For WSiC2 (P3m1), the question is which thickness of a film with (11-20) faces gives a mean nearest-neighbour distance of 1.868 Å within 0.002 Å. Each run is a PBEsol calculation in GPAW. The answer is limited to the computed settings, which are 4.6, 6.2, 7.7 and 9.3 Å.

First run: 6.2 Å, giving 1.883 Å.

Since the result exceeds the target and a single run cannot show the direction, 4.6 Å is tried next. The result is 1.867 Å. With this run the target of 1.868 Å is reached within the tolerance, after two runs in all.